Here 12 crystals that contain carbon are checked one at a time for a shear modulus of 110.51 GPa, to within 5.00 GPa, using PET-MAD-S 1.6 in UPET. We have the volume per atom for all candidates from earlier calculations. They are listed here.

```
candidate   structure  volume per atom (Å³)
Ge5C3            Pmm2                  14.1
Si4Ge2SnC3        R3m                  15.4
In2TeC            R3m                  24.8
TiTa5C6          Pmmm                  10.9
Si5Ge2SnC4       P3m1                  14.3
TaNbVCN2         Amm2                  10.9
Ta4SiC3      P6_3/mmc                  12.3
TiTaVWC2           Pm                  12.4
In7CCl12          R-3                  26.1
Zr6HfCN6           Cm                  12.2
HfNbSiC           R3m                  14.7
Ti4AlSbC2       P-6m2                  14.4
```

Among crystals that contain carbon, a larger volume per atom has mostly gone with a lower shear modulus in earlier results. That guides the choice here. The first candidate is HfNbSiC. Its shear modulus comes out at 81.37 GPa. Since the result is too low, we turn to TiTa5C6, which has a smaller volume per atom (10.9 Å³). It gives 152.64 GPa. The linear estimate is a volume per atom of about 13.1 Å³. TiTaVWC2, whose volume per atom is 12.4 Å³, comes nearest and gives 106.17 GPa. That matches 110.51 GPa within the tolerance, so this is our crystal.